The aim was to find the biaxial strain in the (010) plane that brings the volume per atom of TaNb3As2P2 (Cm) to 17.027 Å³, within 0.030 Å³. The calculations used PET-OMat-S in UPET 0.3.1. The accessible settings are restricted to 0, +0.75, +1.5 and +2.25 %.

We started at 0 % and obtained 16.937 Å³. So far the result is too low. It is known that stretching a crystal usually gives it more volume. The search therefore moves to +1.5 %. There the value is 17.219 Å³.

The last two runs define a straight line that meets the target at roughly +0.48 %. The nearest setting we could use was +0.75 %, and it gave 17.078 Å³. The search ends without a suitable setting. The neighbouring settings 0 % and +0.75 % bracket the target of 17.027 Å³. Both results lie outside the tolerance. The nearer result is 17.078 Å³, obtained at +0.75 %. Linear interpolation places the target at about +0.48 %.